A target maximum zone-centre phonon frequency without LO shift among crystals of space group R-3m

Which of these 12 crystals of space group R-3m reaches a maximum zone-centre phonon frequency without LO shift of 812.77 cm⁻¹, within 30.00 cm⁻¹? We find out by running PBEsol in GPAW on one candidate after another.

Each candidate's mean atomic mass is known in advance, and the table lists it.

| candidate | mean atomic mass (u) |
|---|---|
| CoCu | 61.24 |
| NaTlSe2 | 96.33 |
| Si3Sn | 50.74 |
| K4BeSb2 | 58.42 |
| InSbTe2 | 122.94 |
| BaPbH6 | 43.82 |
| SrSn2As2 | 94.98 |
| SrCdF4 | 46.00 |
| CsNaH2 | 39.48 |
| YTlS2 | 89.35 |
| CsLaTe2 | 131.75 |
| Ba2PI | 108.13 |

For crystals of space group R-3m, earlier results suggest a simple rule: a higher mean atomic mass mostly means a lower maximum zone-centre phonon frequency without LO shift. We follow it here.

We begin with Ba2PI, which gives 207.10 cm⁻¹. Below the target, so we choose K4BeSb2, whose mean atomic mass of 58.42 u is lower, and obtain 713.73 cm⁻¹. A straight line through the last two results puts the target at a mean atomic mass of about 48.70 u. Of those left, Si3Sn comes nearest (50.74 u), and it gives 502.52 cm⁻¹. For Si3Sn, the value went the wrong way despite the rule of thumb. Clearly the mean atomic mass does not decide everything, and the search continues. Since the result is below the target, we pick CsNaH2, with a lower mean atomic mass of 39.48 u. Result: 792.51 cm⁻¹. So this is the crystal we wanted, and the search ends here.